Here is the question. At which biaxial strain in the (0001) plane does the band gap of MoSeS (P-6m2) reach 0.769 eV, within 0.020 eV? We answer it with PBE+D3(BJ) calculations in VASP. There are runs at -0.75, 0, +0.75 and +1.5 %. Those are the only settings we can use.

The first run is at +1.5 %. It gives 0.392 eV.

At the extreme setting used first, the computed value is too low. The remaining settings lie on a single side, and 0 % is taken next. It gives 0.676 eV.

Draw a straight line through the last two runs. It hits the target at about -0.49 %. The nearest setting we can use is -0.75 %, and it gives 0.772 eV.

That result falls inside the tolerance. The search ends here, with three runs in total.

The table below lists every run described so far. They appear in the order in which they were done.

```
strain (%)  band gap (eV)
1.5                 0.392
0                   0.676
-0.75               0.772
```